This search runs through 12 crystals that contain titanium one by one. It stops at a Debye temperature of 544.41 K, within 20.00 K. All calculations use PET-OMat-S in UPET. Each candidate has a mean nearest-neighbour distance from earlier calculations. These are listed below.

```
candidate            mean nearest-neighbour distance (Å)
Ti7C3N4 (I4mm)                                      2.12
ZrHfTiN3 (P3m1)                                     2.21
Ti3V3Si2Ge (P-62m)                                  2.54
TiCrN (P3m1)                                        2.00
TiTa2Mo3 (P4/mmm)                                   2.78
Ti2Al9Ni2Cu2 (P3m1)                                 2.50
TiCoNi2Si4 (Pm)                                     2.35
TiAl2Pt (Heusler)                                   2.70
Sr2TiCrO6 (P4/mmm)                                  2.11
Hf4TiCrC2N4 (Amm2)                                  2.16
TiTaNb2Rh4 (Amm2)                                   2.67
TiMo2N3 (P-6m2)                                     2.16
```

Earlier results for crystals that contain titanium show a trend. Those with a larger mean nearest-neighbour distance mostly have a lower Debye temperature. This guides the choice.

TiCoNi2Si4 is calculated first. It gives 426.64 K.

The value lies below the target. A candidate with a smaller mean nearest-neighbour distance is needed. Hf4TiCrC2N4, at 2.16 Å, gives 552.72 K.

The result matches 544.41 K. This crystal is the answer.